## Finding the share of N replaced by P that gives ZnCN2 (I-42d) a chosen formation energy

The aim is to find the share of N replaced by P at which the formation energy of ZnCN2 (I-42d) reaches 0.282 eV/atom, within 0.030 eV/atom. Calculations with HSE06 in VASP answer this. Only the settings 0, 12.5, 50, 75 and 100 % are accessible in the calculations.

A first calculation is made at 12.5 %. It yields -0.032 eV/atom. This value is too low. A single run does not show which way to go, so a second run is made at 0 %. It gives -0.131 eV/atom. Drawing a straight line through the last two points places the target near 52 %. At 50 %, the nearest setting, the result is 0.193 eV/atom. A linear estimate from the last two results points to about 64 %. The run at 75 %, the closest available setting, gives 0.354 eV/atom. The target of 0.282 eV/atom lies between the results for 50 % and 75 %. These two settings are neighbours among those available. Neither result lies within the tolerance. The closer of the two is 75 %, with 0.354 eV/atom. A straight line between the two results reaches the target at about 64 %.